Among 13 films with (110) faces, the search looks for one whose ionisation energy comes to 4.36 eV, give or take 0.10 eV, calculating candidates one by one with PBEsol in Quantum ESPRESSO.

Previous calculations supply the starting point here, namely the band gap of each candidate:

```
candidate      crystal structure             film  band gap (eV)
Pb3TeSe2(110)             I4/mmm            9.3 Å            0.5
Sc3Al2N5(110)             I4/mmm            6.5 Å            1.0
ZrSiO4(110)                F-43m            5.8 Å            1.2
Li2GeO3(110)              Cmc2_1            9.5 Å            3.5
NbGaO4(110)                 C2/m            7.2 Å            3.6
LiAgTe(110)         half-Heusler            6.9 Å            0.7
Si(110)                  diamond  3.8 Å, H-capped            2.1
GaCuSe2(110)               I-42d            5.9 Å            0.6
Mg2Si(110)          antifluorite           11.2 Å            0.3
Zn2GeO4(110)               I-42d           10.1 Å            1.7
RbAuO(110)                I4/mmm            7.0 Å            1.5
InAs(110)            zinc blende           10.7 Å            0.6
KF(110)                rock salt            7.5 Å            4.7
```

Past results for films with (110) faces suggest that a larger band gap mostly comes with a higher ionisation energy. The search leans on that tendency when picking candidates. To start with, GaCuSe2(110) is calculated and gives 5.31 eV. Since the value is above the target, the search moves to a crystal with a smaller band gap, namely Mg2Si(110) (0.3 eV), which gives 3.99 eV. Following a straight line through the last two points leads to a band gap of about 0.4 eV. The best match left is Pb3TeSe2(110), with 0.5 eV, and the calculation returns 4.42 eV. That falls inside the tolerance, so this is the crystal the search set out to find.